The question addressed was which of 11 crystals of space group P-6m2 that contain nitrogen attains a formation energy of -0.545 eV/atom, within 0.070 eV/atom. The formation energy was calculated successively for single candidates, using PET-MAD-S 1.6+D3(BJ) with UPET. The table below gives the mean nearest-neighbour distance of each candidate, as obtained in earlier calculations.

| candidate | mean nearest-neighbour distance (Å) |
|---|---|
| Al2PN | 2.0851 |
| Be2InN2Cl | 1.9562 |
| B4AsN3 | 1.6142 |
| MgZnNF | 2.0167 |
| YBe2N2Cl | 1.9967 |
| B4PN3 | 1.5718 |
| Y5AlN6 | 2.2018 |
| ScAlN2 | 2.0282 |
| LuBe2N2Cl | 1.9685 |
| GaBN2 | 1.6862 |
| AlBN2 | 1.6522 |

Among crystals of space group P-6m2 that contain nitrogen, a larger mean nearest-neighbour distance has mostly been found together with a lower formation energy in earlier results. The choice of the next candidate is guided by this. The search was started with LuBe2N2Cl. Its formation energy was found to be -1.286 eV/atom. The value falls short of the target. Accordingly, GaBN2, whose mean nearest-neighbour distance is smaller at 1.6862 Å, was calculated next and yielded 0.010 eV/atom. Since the last result was too high, a candidate with a larger mean nearest-neighbour distance was taken. For Be2InN2Cl (1.9562 Å), -0.564 eV/atom was obtained. This crystal is therefore the one that was sought, and the search is ended.